The aim is to find the pressure at which the density of GaNiCuPd (F-43m) comes to 9.729 g/cm³, within 0.030 g/cm³, using PBE calculations in GPAW 26.7.0. Calculations can be carried out only at the following settings: 0, 2.5, 5 and 10 GPa.

The first run, at 10 GPa, gives 9.984 g/cm³.

Because pressure raises the density, a value that is too high indicates which side to search next. The choice is 5 GPa, giving 9.732 g/cm³. Here the result falls within the tolerance, which concludes the search.